At which thickness of a film with (11-20) faces would the surface energy of Al2SbP (R3m) come to 0.766 J/m², within 0.004 J/m²? We answered this with r2SCAN+D3(BJ) runs in the unnamed plane-wave code. The available runs covered 6.2, 10.3, 14.4 and 18.5 Å and no other settings.

The first run, at 18.5 Å, gave 0.755 J/m².
Because the first run, at an extreme setting, already gave a value that was too low, the search could only move in one direction. 10.3 Å came next and gave 0.789 J/m².
With the target between the values at 10.3 Å and 18.5 Å, the next choice was 14.4 Å. This gave 0.765 J/m².
It was within the tolerance, so the search stopped there.